Finding the pressure at which Ta3SeI7 (P6_3mc) attains a chosen maximum zone-centre phonon frequency without LO shift

The aim here is to find at which pressure the maximum zone-centre phonon frequency without LO shift of Ta3SeI7 (P6_3mc) comes to 288 cm⁻¹, within 1 cm⁻¹. I answer this with PET-MAD-S 1.6+D3(BJ) calculations in UPET 0.3.1. Calculations can be carried out only at the following settings: 0, 2, 4 and 8 GPa.

My first run used 0 GPa and gave a value of 279 cm⁻¹. My first run, at an end of the range of settings, fell short of the target. With every remaining setting on one side of it, I continued with 2 GPa and obtained 286 cm⁻¹. I continued in the same direction to 4 GPa, as the last step had not gone far enough. This yielded 292 cm⁻¹. Neither 2 GPa nor 4 GPa brought the result within the tolerance, although these adjacent settings bracket the target of 288 cm⁻¹. The best of the two is 2 GPa, at 286 cm⁻¹. By linear interpolation, the target would be met at approximately 2.7 GPa.